Which of 11 films that contain aluminium has an electron affinity of 3.427 eV, within 0.070 eV? I calculated the electron affinity with PBE+D3(BJ) in CP2K 2026.2, one candidate at a time. The atomic positions and cells had been relaxed with PBEsol before I ran these calculations.

Here is the band gap of each candidate, as found in earlier calculations.

```
candidate           crystal structure    film  band gap (eV)
AlGaInAs3(11-20)                 P3m1   8.2 Å           1.12
GaAlN2(010)                    Pmc2_1   5.4 Å           2.36
Al2GaInN4(010)                     Cm   8.1 Å           1.49
Al2InP3(010)                     Imm2   5.9 Å           0.40
AlGaS3(010)                        Cm   3.6 Å           1.40
Al2Ga2SbAs3(11-20)                R3m  10.2 Å           0.52
AlGa3In2N6(10-10)                P31m  14.8 Å           1.27
AlGa2As3(010)                    Imm2  18.1 Å           0.86
Al2PN(11-20)                      R3m   5.2 Å           0.80
Al2O3(0001)                      R-3c   4.3 Å           3.45
AlInAg2Se4(100)                   I-4  15.0 Å           0.40
```

Earlier results for films that contain aluminium show that those with a larger band gap mostly have a smaller electron affinity, and I used this to guide my choice.

First up is AlGaS3(010), with an electron affinity of 3.965 eV.

Since the value is too high, I chose GaAlN2(010), with a band gap of 2.36 eV, which is larger. The result is 3.436 eV.

This is the crystal I was looking for, and the search ends after two runs.